Target volume per atom of ZrTiO4 (Cmmm): determination of the biaxial strain in the (100) plane

At which biaxial strain in the (100) plane does the volume per atom of ZrTiO4 (Cmmm) reach 11.427 Å³, within 0.020 Å³? Calculations with PBE in VASP 6.6.1 answer this. Settings other than -2.4, -1.6, -0.8 and 0 % are not available.

At 0 %, the first result is 11.873 Å³. With the value too high and given that stretching a crystal usually gives it more volume, the next run uses -0.8 %. It gives 11.727 Å³. The last two runs, joined by a straight line, reach the target at about -2.44 %. The run at -2.4 %, the nearest setting, yields 11.436 Å³. The target 11.427 Å³ is met within the tolerance, which ends the search after three runs.